The search looks among 10 crystals that contain gallium for one with a band gap of 1.82 eV, to within 0.07 eV. Candidates are calculated one after the other with PW91 in GPAW. The crystal structures had been relaxed with PBE before these calculations.

The table below gives the mean atomic mass of every candidate, which is known in advance.

\begin{tabular}{lrr}
\hline
candidate & structure & mean atomic mass (u) \\
\hline
AlGaIn2N4 & I-4 & 47.80 \\
Zn2GaNi & P4/mmm & 64.79 \\
GaN & wurtzite & 41.87 \\
AlGaSbN & Pmm2 & 58.12 \\
YAlGa4N6 & P3m1 & 39.90 \\
GaIn2SbP2 & I4mm & 80.51 \\
GaIn2As2P & Imm2 & 80.03 \\
Al3GaIn4As2P6 & Pm & 59.10 \\
Ga2InAs3 & P3m1 & 79.84 \\
Ga2Ge2O7 & C2/c & 36.06 \\
\hline
\end{tabular}

In earlier results for crystals that contain gallium, mean atomic mass and band gap have mostly moved in opposite directions, a higher mean atomic mass going with a smaller band gap. This helps decide which candidate to try.

The search starts with AlGaSbN, whose band gap comes out as 0.00 eV. The result is below the target. The next candidate, YAlGa4N6, has a lower mean atomic mass of 39.90 u and gives 1.84 eV. Since the value is within the tolerance, this crystal is the answer, and no further crystals need to be checked.